# The longitudinal speed of sound across crystals that contain sodium and how to locate a target value

Which of these 9 crystals that contain sodium has a longitudinal speed of sound of 6.463 km/s, within 0.100 km/s? We calculate the longitudinal speed of sound with PET-MAD-S 1.6 in UPET, one candidate at a time. The following table gives the volume per atom for each candidate, as obtained in earlier calculations.

```json
[
  {"candidate": "CsNaCl2", "structure": "Cmcm", "volume per atom (Å³)": 30.71},
  {"candidate": "Na2ClF", "structure": "P4/mmm", "volume per atom (Å³)": 17.85},
  {"candidate": "Na2Ga3", "structure": "I4/mmm", "volume per atom (Å³)": 23.02},
  {"candidate": "NaLi2Sc3N3Cl3", "structure": "Cm", "volume per atom (Å³)": 14.80},
  {"candidate": "KNaPdH4", "structure": "I-4m2", "volume per atom (Å³)": 16.14},
  {"candidate": "NaLiNb2O4", "structure": "P-3m1", "volume per atom (Å³)": 10.25},
  {"candidate": "Na2LiSc3S6", "structure": "P2/m", "volume per atom (Å³)": 18.43},
  {"candidate": "Na3SI", "structure": "Pm-3m", "volume per atom (Å³)": 29.51},
  {"candidate": "NaBiSeS", "structure": "R3m", "volume per atom (Å³)": 25.48}
]
```

We can use what is known about crystals that contain sodium. In earlier results, those with a larger volume per atom mostly had a lower longitudinal speed of sound, and we choose the next candidate accordingly.

The search starts at KNaPdH4, and the longitudinal speed of sound we obtain is 3.527 km/s.

That is too low, so we turn to a crystal with a smaller volume per atom: NaLiNb2O4, with 10.25 Å³. It gives 6.787 km/s.

To bring the result down, we pick a crystal with a larger volume per atom, namely NaLi2Sc3N3Cl3 at 14.80 Å³. The calculation gives 6.498 km/s.

This crystal is the one we were looking for, since its result lies within the tolerance of the target.